Which of 9 crystals that contain palladium has a mean nearest-neighbour distance of 2.73 Å, within 0.01 Å? The mean nearest-neighbour distance is calculated for one candidate at a time with PET-OMat-S in UPET.

Known beforehand is the mean atomic mass of every candidate:

```
candidate,structure,mean atomic mass (u)
Pd6TeSe5,R32,97
InCoAgPd,P3m1,97
CoPd3,Cu3Au type,95
Ni3Pd,Cu3Au type,71
InCuPd2,I4/mmm,98
CoNi2Pd2,I4mm,78
YPd4B,P6/mmm,88
MnFe2PdB2,Cmm2,49
Co2Pd4SiGe2,Pm,80
```

For crystals that contain palladium, earlier results link mean atomic mass and mean nearest-neighbour distance. A higher mean atomic mass usually comes with a larger mean nearest-neighbour distance. The next candidate is chosen on this basis. The first calculation, for MnFe2PdB2, gives 2.19 Å. Since this falls short of the target, the search moves to a higher mean atomic mass. CoPd3 has 95 u and gives 2.73 Å. Its value meets the target of 2.73 Å. This is the crystal that was looked for.